## Finding the biaxial strain in the (001) plane that gives Y2ZnPt (P4/mmm) a target mean nearest-neighbour distance

For Y2ZnPt (P4/mmm), find the biaxial strain in the (001) plane that gives a mean nearest-neighbour distance of 3.002 Å, to within 0.001 Å. You compute each setting with PBEsol in the unnamed code. Only the settings -0.5, 0, +0.5 and +1 % are available for runs.

You start at +1 % and obtain 3.013 Å. So far the result is too high. We know that stretching a crystal usually moves its atoms apart. This tells us which side to search, and the next run uses +0.5 %, which gives 3.007 Å.

A straight line through the last two runs reaches the target at about +0.08 %. The nearest available setting is 0 %, which gives 3.002 Å. The value is within the tolerance, and the search ends after three runs.